I want to know at what biaxial strain in the (001) plane the strain normal to the plane of NbN (I4_1md) comes to −1.1 %, within 0.1 %, and I determine this from PBEsol calculations run in Quantum ESPRESSO. For this check, calculations are possible at -2.4, -1.2, +1.2 and +2.4 % only, and I cannot add intermediate settings.

A first calculation at −2.4 % yields 1.2 %. The value so far is too high. Since a crystal that is stretched in a plane usually gets thinner across it, I moved to −1.2 %, which gave 0.6 %. A linear estimate from the last two points puts the target near +2.2 %. I ran the closest setting, +2.4 %, and got −1.1 %. That is within tolerance, so I stopped there.